### Finding a crystal with a wanted longitudinal speed of sound among crystals that contain antimony

The question is which of 9 crystals that contain antimony has a longitudinal speed of sound of 3.91 km/s, within 0.08 km/s. We calculate the longitudinal speed of sound with PBE in the unnamed code, one candidate at a time.

We start from the mean nearest-neighbour distance of each candidate, which earlier calculations provide:

```
candidate	structure	mean nearest-neighbour distance (Å)
Bi5Sb3	R3m	3.0366
AlGa2InSbAs3	Cm	2.5263
Ga4SbAs2P	P-42m	2.4770
LaZnSbS	P4/nmm	2.8091
BaNbSbO6	P312	2.0937
GaInSb2	P-4m2	2.7532
In3Sb2As	P3m1	2.7734
K2TaSbO6	P4/mmm	2.1740
GaSb	zinc blende	2.6908
```

Earlier results for crystals that contain antimony show that those with a larger mean nearest-neighbour distance mostly have a lower longitudinal speed of sound. We use this to guide the choice of candidates.

For the first candidate, AlGa2InSbAs3, the result is 4.42 km/s. The target lies lower, so we went to a crystal with a larger mean nearest-neighbour distance: GaSb, at 2.6908 Å, which gives 3.96 km/s. This crystal is the one we were looking for, so the search stops here.